## Adjusting pressure to reach a target band gap in GeTe (R3m)

Target for this search: a band gap of 0.718 eV for GeTe (R3m), within 0.006 eV, set by choosing the pressure. The runs are done with HSE06@PBE in GPAW. These results rest on structures relaxed earlier with r2SCAN. We can run the calculations at 0, 0.5, 1 and 2 GPa, and at no other settings.

The search begins at 2 GPa, which gives 0.646 eV.

Too low at the extreme setting means the remaining settings are all on one side. The next run uses 0.5 GPa and returns 0.734 eV.

Next, 1 GPa is chosen as the setting nearest to 0.77 GPa, where a straight line through the last two runs meets the target. It gives 0.714 eV.

This lies within the tolerance, so the search ends here.

For reference, all runs carried out so far are collected here in the order they were made.

```
pressure (GPa)  band gap (eV)
2                       0.646
0.5                     0.734
1                       0.714
```